For MgO (rock salt), the strain along [111] under uniaxial stress is varied until the mean nearest-neighbour distance reaches 2.132 Å within 0.001 Å, with each run calculated by PET-OMat-S in UPET. The choice is limited to 0, +0.75, +1.5 and +2.25 %, because runs were possible only at these settings.

At 0 %, the first calculation gives 2.128 Å.

Up to this point the value was too low. It is known that stretching a crystal usually moves its atoms apart, so the search moved to +1.5 % and obtained 2.136 Å.

A linear estimate based on the last two runs points to about +0.75 %. We therefore run at +0.75 %, the closest available setting, and obtain 2.132 Å.

The difference from the target is within the tolerance, and the search was complete after three runs.

All of these runs are collected in the following table in the order they were carried out.

| strain (%) | mean nearest-neighbour distance (Å) |
|---|---|
| 0 | 2.128 |
| 1.5 | 2.136 |
| 0.75 | 2.132 |